Among 11 crystals that contain nitrogen, I looked for one with a density of 5.54 g/cm³ within 0.30 g/cm³, calculating the density with PET-OMAD-S in UPET for one candidate at a time. The following table lists the mean atomic mass, already known for every candidate.

| candidate | structure | mean atomic mass (u) |
|---|---|---|
| Ti2Nb2C3N | I4/mmm | 41.45 |
| AlIn3Sb2N2 | Pmm2 | 80.37 |
| Al5P4N | Imm2 | 27.28 |
| ZrSiN2 | P4/mmm | 36.83 |
| MoN | WC type | 54.98 |
| InB5As3N3 | Cm | 36.30 |
| SiGe5N8 | I-4 | 35.95 |
| CaMgC2N4 | C2/m | 18.05 |
| Y5AlN6 | P31m | 46.30 |
| Mg2SiGeN4 | P2_1 | 25.67 |
| Ta2NbN3 | P-6m2 | 82.80 |

Earlier results for crystals that contain nitrogen show that those with a higher mean atomic mass mostly have a higher density. I used this trend to guide the choice of candidates. I started the search with Ti2Nb2C3N, whose density came out as 6.64 g/cm³. With the result too high, I selected SiGe5N8, which has a lower mean atomic mass of 35.95 u. It yielded 5.43 g/cm³. The crystal thus meets the criterion, and the search was complete after two runs.